**Search over share of Se replaced by Te for a target mean nearest-neighbour distance in ZrSeS (single layer)**

This section determines the share of Se replaced by Te required for ZrSeS (single layer) to reach a mean nearest-neighbour distance of 2.6378 Å within 0.0030 Å. All runs were performed in UPET at the PET-OMat-S level. Of all conceivable settings, runs are possible only at 0, 37.5, 62.5 and 75 %.

The first setting tested was 0 %, giving 2.6141 Å. The first run was made at the extreme end of the available settings, and its result was too low. Only settings on one side therefore remain, and 37.5 % was taken next. It gave 2.6366 Å. With this result inside the tolerance, the search was concluded after two runs.